Using PBE+D3 in Quantum ESPRESSO 7.5, we looked for the biaxial strain in its plane at which the band gap of Sb2SeSI2 (single layer) comes to 1.704 eV, allowing a deviation of 0.005 eV. The geometries used here come from earlier relaxations with PBE+D3(BJ). Calculations are available only at -3, -1.5, 0, +1.5 and +3 %, so the answer is limited to these settings.

A first calculation at -3 % yields 1.724 eV.

With the first run at an extreme setting giving too high a value, there was only one way to go, and -1.5 % was run next, giving 1.718 eV.

A straight line through the last two runs reaches the target at about +2.0 %. The nearest available setting is +1.5 %, which gives 1.675 eV.

By a linear estimate from the last two results the target lies near -0.5 %, so the next run was at 0 %, the closest available, giving 1.704 eV.

This lies within the tolerance around the target of 1.704 eV, so the search ends after four runs.